# A crystal with a set formation energy among crystals of four elements

This search looks for a formation energy of -1.88 eV/atom, within 0.09 eV/atom, among 13 crystals of four elements, calculating one candidate at a time with PBEsol in VASP 6.6.1. The table lists the volume per atom for each candidate, taken from earlier calculations.

| candidate | volume per atom (Å³) |
|---|---|
| Zn3Cd4Te6Se (Cm) | 30.492 |
| Al2GeSnO6 (R3) | 10.248 |
| LaY3Te4O4 (C2) | 20.859 |
| Pb3TeSeS (I4mm) | 29.387 |
| HfAl2PbO6 (P4/mmm) | 10.070 |
| ZrHf2C2N (P3m1) | 12.113 |
| Sc2GaInSe6 (P-6m2) | 25.221 |
| HfSnPbC (P3m1) | 21.103 |
| Ge2Sn2Se3S5 (Cm) | 22.343 |
| AlGa3In2Sb6 (P3m1) | 30.734 |
| Cu2HgSbS4 (I-42m) | 21.471 |
| YSc8AlN10 (Cmmm) | 11.300 |
| ZrTiGe2O6 (Pmm2) | 13.068 |

Within crystals of four elements, earlier results indicate that the formation energy is mostly higher where the volume per atom is larger. This guides which candidate comes next. The first candidate is Pb3TeSeS, with a formation energy of -0.45 eV/atom. The value exceeds the target, which points to a smaller volume per atom. HfSnPbC, with 21.103 Å³, gives 0.67 eV/atom. The value of HfSnPbC went the wrong way, so the volume per atom does not settle the result on its own. The search continues. Since the result lies above the target, HfAl2PbO6 comes next, with a smaller volume per atom of 10.070 Å³. Its value is -2.62 eV/atom. A straight line through the last two results puts the target at a volume per atom of about 12.552 Å³. Of the remaining candidates, ZrHf2C2N comes nearest, at 12.113 Å³, and gives -1.38 eV/atom. Linear estimate: a volume per atom of about 11.289 Å³. Nearest remaining candidate: YSc8AlN10, at 11.300 Å³, giving -1.92 eV/atom. The search ends here. This crystal meets the target of -1.88 eV/atom.